**Data for crystals that contain magnesium: locating a given maximum zone-centre phonon frequency without LO shift**

A maximum zone-centre phonon frequency without LO shift of 608 cm⁻¹, to within 20 cm⁻¹, is sought among 11 crystals that contain magnesium. Each candidate in turn is calculated with PBEsol in VASP 6.6.1. For every candidate, the mean atomic mass is known in advance:

```
candidate  structure  mean atomic mass (u)
CaMg2CdS4         Cm                 41.17
MgSn2SeS2     I4/mmm                 67.47
MgSiSb2       Pna2_1                 73.98
Mg2SeS        P4/mmm                 39.91
Mg2ZnCdO4       R-3m                 36.30
Mg2ZnC3N6       C2/m                 19.51
MgCdTeSe        P3m1                 85.82
MgCd3Se3S        R3m                 78.81
Mg3Zn2Se5     I4/mmm                 59.85
Na2Mg2SbP       P4mm                 41.22
MgGeN2          P3m1                 31.24
```

In earlier results for crystals that contain magnesium, a lower maximum zone-centre phonon frequency without LO shift was mostly found where the mean atomic mass was higher. This relation, limited to crystals that contain magnesium, is used to select candidates. The first calculation, for Mg3Zn2Se5, yields 256 cm⁻¹. Too low, so the search moves to a lower mean atomic mass. Na2Mg2SbP, at 41.22 u, yields 317 cm⁻¹. This is too low, so the next candidate has a lower mean atomic mass: MgGeN2, with 31.24 u. It gives 817 cm⁻¹. A straight line through the last two results puts the target at a mean atomic mass of about 35.41 u. Of the candidates left, Mg2ZnCdO4 comes closest (36.30 u), and it gives 598 cm⁻¹. The crystal sought has therefore been found, after four runs.